At which share of P replaced by As does the volume per atom of LaP (rock salt) reach 27.64 Å³, within 0.09 Å³? You answer this with PBEsol calculations in Quantum ESPRESSO 7.5. You can run the calculation only at 0, 25, 50, 75 and 100 %.

A first calculation at 0 % gives 26.70 Å³. The first value is too low, and the setting behind it already lies at the edge of the range. The remaining candidates all lie on one side, and 25 % comes next. It yields 27.17 Å³. A linear estimate from the last two runs points to about 50 %. You take the closest setting, 50 %, and get 27.63 Å³. With this result the search is complete.